Which of the crystals of three elements has the wanted mean nearest-neighbour distance?

The task is to find, among 14 crystals of three elements, a crystal whose mean nearest-neighbour distance is 2.430 Å. A deviation of 0.030 Å is allowed. The calculations use SevenNet-0 in SevenNet, one crystal after another.

We start from the mean atomic mass, which is known for all candidates:

| candidate | structure | mean atomic mass (u) |
|---|---|---|
| SrSnO3 | cubic perovskite | 50.87 |
| NbCrO4 | Imm2 | 34.82 |
| Pt6SiGe2 | P-6 | 149.31 |
| Na5Br4Cl | I4/mmm | 47.00 |
| NiPdGe2 | P2_1/m | 77.59 |
| TaAlO4 | Cmc2_1 | 45.32 |
| MgCdS2 | P4/mmm | 50.21 |
| Ga4SbAs3 | P-43m | 78.18 |
| Sc4S3O3 | P2/m | 32.40 |
| InAuSe | Cmme | 130.25 |
| MgTiO3 | P4mm | 24.03 |
| Mg5Cd2O7 | I4/mmm | 32.74 |
| Si5GeC6 | P3m1 | 23.76 |
| GaInAs2 | R3m | 83.60 |

Earlier results for crystals of three elements show that those with a higher mean atomic mass mostly have a larger mean nearest-neighbour distance. We use this to choose the next candidate. We start with Si5GeC6. The result is 1.903 Å. This is too low. So we pick a crystal with a higher mean atomic mass: GaInAs2, with 83.60 u. It gives 2.543 Å. By a linear estimate, the target needs a mean atomic mass of about 73.03 u. The nearest crystal left is NiPdGe2, with 77.59 u. Its value is 2.419 Å. This matches the target of 2.430 Å, so this crystal is the answer.